### Adjusting biaxial strain in the (0001) plane to reach a target density for GaInN2 (R-3m)

PET-MAD-S 1.6 calculations in UPET are used to find the biaxial strain in the (0001) plane at which GaInN2 (R-3m) has a density of 8.335 g/cm³, to within 0.020 g/cm³. Calculations can be done at -3.6, -2.4, -1.2 and 0 % only.

Starting at 0 %, the result is 8.035 g/cm³.

The value so far is too low. Since stretching a crystal usually lowers its density, the next setting is -1.2 %, which gives 8.188 g/cm³.

A straight line through the last two runs reaches the target at about -2.4 %. Nearest available setting: -2.4 %, giving 8.344 g/cm³.

This meets the target within the tolerance, and no further runs are needed.